Which of 14 films that contain tantalum has a density of states near the Fermi level of 0.852 states/eV per atom, within 0.020 states/eV per atom? We calculate the density of states near the Fermi level one candidate at a time with PBEsol in the unnamed plane-wave code. Below is the mean nearest-neighbour distance of each candidate, as obtained in earlier calculations.

| candidate | crystal structure | film | mean nearest-neighbour distance (Å) |
|---|---|---|---|
| ZrTaCu(100) | I4mm | 8.6 Å | 2.70 |
| TaMoO4(100) | Cmmm | 6.9 Å | 1.95 |
| TaMoN(101) | P4/nmm | 8.6 Å | 2.11 |
| Ta2CS(11-20) | R-3m | 11.3 Å | 2.24 |
| TaWC(11-20) | P3m1 | 9.2 Å | 2.10 |
| TaNbC2(11-20) | R-3m | 4.7 Å | 2.16 |
| Ta2RuW(110) | P4/mmm | 9.0 Å | 2.66 |
| Ta2AsP(11-20) | P-6m2 | 10.0 Å | 2.50 |
| TaSi2(001) | I4/mmm | 12.2 Å | 2.58 |
| Ta2VC3(010) | Immm | 6.5 Å | 2.09 |
| Ta5CoMo4(110) | – | 9 Å, Co at the surface | 2.64 |
| TaSiGe(0001) | – | 9 Å, Si at the surface | 2.58 |
| Ta5Nb2W5Mo3(100) | – | 8 Å, Nb at the surface | 2.60 |
| Zr2Ta10Si3(101) | – | 10 Å, Zr at the surface | 2.59 |

Among films that contain tantalum, a larger mean nearest-neighbour distance has mostly gone with a higher density of states near the Fermi level in earlier results, and the search uses this as a guide. The calculation for TaWC(11-20), the first candidate, yields a density of states near the Fermi level of 0.667 states/eV per atom. Too low. The next choice is Ta2CS(11-20), whose mean nearest-neighbour distance of 2.24 Å is larger, and its result is 0.503 states/eV per atom. Contrary to the rule of thumb, the result for Ta2CS(11-20) is further from the target. So the mean nearest-neighbour distance does not fully determine the outcome. The search goes on. To raise the value, the next candidate has a larger mean nearest-neighbour distance. This is Ta2RuW(110) at 2.66 Å, giving 0.858 states/eV per atom. The result is close enough to 0.852 states/eV per atom, and this crystal completes the search.